We ask at which biaxial strain in the (010) plane the minimum direct gap of In2SiGeO7 (Cm) reaches 2.087 eV within 0.020 eV, and answer this with PBE calculations in CP2K. We compute this quantity only at -2.4, -1.2, 0, +1.2 and +2.4 %.

The first run, at 0 %, gives 2.173 eV.

A second run at +1.2 % gives 2.097 eV. It is needed because the first value is too high and one run does not show which way to move.

The result meets the tolerance, and no further runs are needed.